**A target volume per atom among crystals that contain silicon**

We now seek, among 11 crystals that contain silicon, a crystal with a volume per atom of 28.5 Å³, allowing 0.7 Å³. The volume per atom is obtained with rVV10 in the unnamed code for one candidate after another. The table below gives the mean atomic mass of each candidate, which is known beforehand.

| candidate | structure | mean atomic mass (u) |
|---|---|---|
| SrSiP2 | P3m1 | 44.4 |
| Si4Ge4Sn3C3 | R3m | 56.8 |
| SiTe2 | CdI2 type | 94.4 |
| Zr2Si4C5 | R-3m | 32.3 |
| SiH22C16Br6N2F2 | P-1 | 16.1 |
| Si2GeSnC2 | P3m1 | 45.3 |
| Si3GeSn2C6 | P-62m | 38.9 |
| SiTe2 | Ibam | 94.4 |
| Si2TeS3 | Cm | 46.7 |
| SiGe3 | P-4m2 | 61.5 |
| Si3Ge2PbC2 | P3m1 | 57.6 |

The choice is guided by what earlier results show for crystals that contain silicon: a higher mean atomic mass usually comes with a larger volume per atom.

For Si3Ge2PbC2, the first candidate, the calculation gives a volume per atom of 17.2 Å³.

This is too low, so the next candidate should have a higher mean atomic mass: SiTe2 (CdI2 type), with a mean atomic mass of 94.4 u. It gives 28.7 Å³.

The result meets the target of 28.5 Å³ within the tolerance, and this crystal is the one sought.